**Finding the biaxial strain in the (0001) plane that gives ScZn2Al3O8 (R-3m) the wanted mean nearest-neighbour distance**

The task is to find the biaxial strain in the (0001) plane at which the mean nearest-neighbour distance of ScZn2Al3O8 (R-3m) reaches 1.9520 Å, within 0.0010 Å. We answer this with rigid-ion Morse calculations in LAMMPS 22 Jul 2025. The available settings are -0.8, 0, +0.8 and +1.6 %. Nothing in between can be computed.

At 0 %, our first calculation gives 1.9390 Å. We know that stretching a crystal usually moves its atoms apart. With the current value too low, that points towards +0.8 %, and the run there gives 1.9456 Å. The linear estimate from the last two runs is about +1.58 %. At +1.6 %, the nearest available setting, we get 1.9523 Å. That falls within the tolerance, so the search is finished.